I wanted to find the biaxial strain in the (001) plane at which Fe2Co3Ni2Pt (Pmmm) had a mean nearest-neighbour distance of 2.4581 Å, to within 0.0020 Å, and ran EAM calculations in LAMMPS to find it. The set of settings open to calculation was -3, -2, -1 and 0 %, and nothing else.

The starting point was 0 %, and the run there gave 2.5088 Å. Since stretching a crystal usually moves its atoms apart and the current value was too high, the next run went to -2 %. That run gave 2.4845 Å. The step was in the right direction but too small. Going further to -3 % gave 2.4591 Å. The result was within the tolerance, which ended the search after three runs.